### How the pressure sets the volume per atom of ZrMoO5 (I4mm)

Calculations with SevenNet-l3i5, run in SevenNet, are used to find the pressure that brings the volume per atom of ZrMoO5 (I4mm) to 18.80 Å³, allowing 0.20 Å³ either way. Only certain settings are open to the calculations here, namely 0, 4, 8 and 12 GPa.

We begin at 0 GPa, which yields 20.24 Å³. So far the value is too high. Since pressure lowers the volume per atom, the next setting to try is 8 GPa, which gives 18.76 Å³. The search is over: the run at 8 GPa gives 18.76 Å³, which meets the target of 18.80 Å³. It took two runs.